## Screening crystals of three elements by volume per atom

Among 10 crystals of three elements, the target is a volume per atom of 9.7 Å³ to within 0.4 Å³. Calculations use PW91 in VASP and treat one candidate at a time.

The mean atomic mass of each candidate is already known and listed below.

| candidate | structure | mean atomic mass (u) |
|---|---|---|
| CaPtF6 | R-3 | 43.64 |
| NbAlO4 | P2_1/c | 30.65 |
| AlB2N3 | I-4m2 | 15.10 |
| Co2SiGe | P2_1 | 54.65 |
| Mn6PtIr | P-6m2 | 89.62 |
| RbBiO3 | cubic perovskite | 68.49 |
| YZnPt | I4mm | 116.46 |
| ScGaF6 | R-3 | 28.58 |
| Cu2IN | C2 | 67.00 |
| TaNbSi | P3m1 | 100.65 |

Earlier results show a trend for crystals of three elements. Those whose mean atomic mass is higher mostly have a larger volume per atom, and this guides the selection.

1. The search begins with TaNbSi, which gives 17.8 Å³.
2. That is too high, so a crystal with a lower mean atomic mass comes next: NbAlO4, with a mean atomic mass of 30.65 u. It gives 9.6 Å³.

This value matches the target of 9.7 Å³ within the tolerance, so the search ends with this crystal.